There are 14 crystals that contain silicon. We need one with a mean nearest-neighbour distance of 2.46 Å within 0.03 Å. Each candidate is run separately with PBEsol in the unnamed code.

The search starts from the known mean atomic mass of each crystal, listed here.

| candidate | structure | mean atomic mass (u) |
|---|---|---|
| Ir4SiGe | P-6m2 | 144.93 |
| Si4GeC | P-1 | 32.83 |
| NbSi2 | P6_222 | 49.69 |
| Ni6PtRuSi8 | Pm | 54.56 |
| Ni3PdSi2Ge2 | Pm | 60.49 |
| WSiC2 | P-4m2 | 58.99 |
| Si3Sn | Pm | 50.74 |
| ZrNiSi2Ge2 | C2 | 58.56 |
| Li4MgZnSiGeO8 | Pm | 21.63 |
| Ta2W3Si8Ge2 | Fmm2 | 85.56 |
| FeCo3Si2 | P3m1 | 48.14 |
| Cu4SiP10 | R3m | 39.47 |
| SiGe2Sn5 | R3m | 95.86 |
| HfTa2SiC4 | P3m1 | 77.06 |

For crystals that contain silicon, earlier results show a trend: those with a higher mean atomic mass mostly have a larger mean nearest-neighbour distance. The search uses this.

First candidate: Si4GeC. Its mean nearest-neighbour distance is 1.99 Å. Too low. We choose Ta2W3Si8Ge2, with a higher mean atomic mass of 85.56 u. It gives 2.64 Å. The last two results, on a straight line, point to a mean atomic mass of about 70.96 u. HfTa2SiC4 (77.06 u) is nearest and gives 2.01 Å. Search closed. Based on the results so far and the search rule, the target crystal should have a mean atomic mass between 77.06 u and 85.56 u. No untried candidate falls in that range. The closest result was that of Ta2W3Si8Ge2, at 2.64 Å.